Adjusting biaxial strain in the (0001) plane to reach a target volume per atom in MoS2 (R3m)

Target for this series: a volume per atom of 17.396 Å³ for MoS2 (R3m), within 0.030 Å³, by adjusting the biaxial strain in the (0001) plane. Calculations are done with PBE+D3(BJ) in GPAW. Only the settings -1, -0.5, 0, +0.5 and +1 % were available for the calculations.

Starting at -1 %, the calculation yielded 16.912 Å³.

It is known that stretching a crystal usually gives it more volume. As the present value is too low, the search moved to -0.5 %, which gave 17.036 Å³.

According to a linear estimate based on the last two runs, the target lies at about +0.95 %. The nearest possible setting is +1 %, and it gave 17.412 Å³.

This result falls within the accepted tolerance around the target of 17.396 Å³. No further setting was tested.

A complete record of the runs, arranged in the order in which they were performed, is given below.

```
strain (%)  volume per atom (Å³)
-1                        16.912
-0.5                      17.036
1                         17.412
```